## A target minimum direct gap among crystals that contain gallium

We search 9 crystals that contain gallium for a minimum direct gap of 2.5 eV, within 0.1 eV, running LAK in VASP for one candidate at a time. The geometries were taken from an earlier relaxation with PBEsol. The mean atomic mass of each candidate is already known and listed below:

\begin{tabular}{lrr}
\hline
candidate & structure & mean atomic mass (u) \\
\hline
Ga3As2P & P6\_3mc & 65 \\
VGaC2 & R3m & 36 \\
ScAlGaN3 & P3m1 & 31 \\
Ga5As4P & R3m & 68 \\
Sc4GaN5 & R-3m & 32 \\
Y6ScGaN8 & P2/m & 48 \\
Al3GaInSb5 & Imm2 & 87 \\
Zn2GaCuS4 & I-42m & 49 \\
Ga5CuSe8 & P-42m & 75 \\
\hline
\end{tabular}

For crystals that contain gallium, earlier results show that the minimum direct gap is mostly smaller where the mean atomic mass is higher. We let this guide the search.

1. We start with Ga5CuSe8. Its minimum direct gap comes out as 1.3 eV.
2. The result is below the target, which points to a crystal with a lower mean atomic mass. For VGaC2, with a mean atomic mass of 36 u, the value obtained is 1.7 eV.
3. Because the result is too low, ScAlGaN3 is calculated next. Its mean atomic mass of 31 u is lower, and it yields 2.7 eV.
4. A linear estimate based on the last two results gives a mean atomic mass of about 32 u. The closest remaining candidate, Sc4GaN5 with 32 u, gives 1.9 eV.

The search comes up empty this time. Every result so far, together with the rule we followed, points to a mean atomic mass between 31 u and 32 u for the wanted crystal. Yet no untried candidate has a value in that window. ScAlGaN3 came closest, with 2.7 eV.